The aim was to find the strain along [100] under uniaxial stress that brings the volume per atom of HfTa2NbC4 (Cmmm) to 11.38 Å³, within a tolerance of 0.02 Å³, on the basis of PBE calculations carried out in VASP. Runs can be carried out only at -3, -1.5, 0, +1.5 and +3 %, with no intermediate settings.

Starting at −1.5 %, we obtain 11.42 Å³.

So far the value is too high. It is known that stretching a crystal usually gives it more volume, and the search therefore continues with −3 %, for which we obtain 11.33 Å³.

Neither −3 % nor −1.5 %, which are adjacent among the available settings, brings the result within the tolerance, even though the target of 11.38 Å³ lies between their results. The closest is −1.5 %, with 11.42 Å³. On a straight line between the two results, the target would be reached at about −2.2 %.